## Thickness of a film with (110) faces as a handle on the net spin moment per atom of FeNi2 (I4/mmm)

At which thickness of a film with (110) faces does the net spin moment per atom of FeNi2 (I4/mmm) come to 1.484 μB, within 0.006 μB? Calculations with PBE in Quantum ESPRESSO answer this. Runs can only be set up at the following settings: 3.6, 5.3, 7.1 and 8.9 Å.

A first calculation at 5.3 Å yields 1.410 μB. At this point the result is too low, but one run cannot show the direction. A second run at 8.9 Å yields 1.368 μB. That moved away from the target. Turning to the other side, a run at 3.6 Å gives 1.485 μB. The target of 1.484 μB is now met within the tolerance, and the search is complete.

To summarise, the next table shows all of these runs in the order they were performed.

```
thickness (Å)  net moment per atom (μB)
5.3                               1.410
8.9                               1.368
3.6                               1.485
```